For Re2MoO9 (P4/mmm), the question is at which biaxial strain in the (001) plane the density reaches 6.06 g/cm³, within 0.02 g/cm³. Calculations with PBE in SIESTA answer it one run at a time. The calculations can only be carried out at a fixed set of settings, namely -1.2, 0, +1.2 and +2.4 %.

At +2.4 %, the starting point, the result is 5.92 g/cm³. With the current result too low, physics offers a clear hint: stretching a crystal usually lowers its density. Following that hint, the search moves to 0 %, which gives 6.19 g/cm³. A straight line through the last two runs reaches the target at about +1.2 %. The nearest available setting is +1.2 %, which gives 6.05 g/cm³. This result is within the tolerance, which brings the search to an end.